### CaSi2 (R-3m): finding the pressure that gives the wanted mean nearest-neighbour distance

Our target is a mean nearest-neighbour distance of 2.6169 Å for CaSi2 (R-3m), within 0.0020 Å. We vary the pressure and calculate each setting with PET-MAD-S 1.6 in UPET 0.3.1. At present the workflow accepts just the settings 0, 1, 2 and 4 GPa.

The first run, at 0 GPa, gives 2.6412 Å. The result so far is too high. Since pressure usually brings the atoms closer together, the search moves to 1 GPa, which gives 2.6287 Å. A straight line through the last two runs reaches the target at about 1.9 GPa. The nearest available setting is 2 GPa, and it gives 2.6170 Å. This is within the tolerance, so the search ends.